We want to find, among 8 crystals of space group C2/m, a crystal with a band gap of 2.604 eV, allowing 0.200 eV either way. The band gap is calculated for one candidate after another with G0W0@PBE in VASP 6.6.1. Before these calculations, the crystal structures had been relaxed with a different method, PBEsol.

The table below gives the mean atomic mass of each candidate, which we know beforehand.

```
candidate   mean atomic mass (u)
ZnSiO3                     28.29
Zr2HfSiO8                  43.08
V2Zn2O7                    31.33
GaInN2                     53.14
ZrSi2GeO8                  29.00
Sc2Ti2O7                   27.06
SiGe3                      61.49
Sc2GaIn3N6                 49.01
```

For crystals of space group C2/m, earlier results suggest that a higher mean atomic mass usually goes with a smaller band gap. This helps us decide which candidate to try.

1. The first candidate is GaInN2, and its band gap comes out as 0.920 eV.
2. Since the value falls short, we look for a lower mean atomic mass. Zr2HfSiO8 has 43.08 u, and its result is 4.117 eV.
3. If the mean atomic mass and the result were linked by a straight line, the target would sit at about 47.84 u. We choose Sc2GaIn3N6, whose mean atomic mass of 49.01 u is closest, and get 2.272 eV.

The search is now finished, and it has not found the crystal we were after. From the rule behind the search and the values computed so far, the mean atomic mass should fall between 43.08 u and 49.01 u. Checking the remaining candidates shows that none of them is in this range. The nearest result came from Sc2GaIn3N6, at 2.272 eV.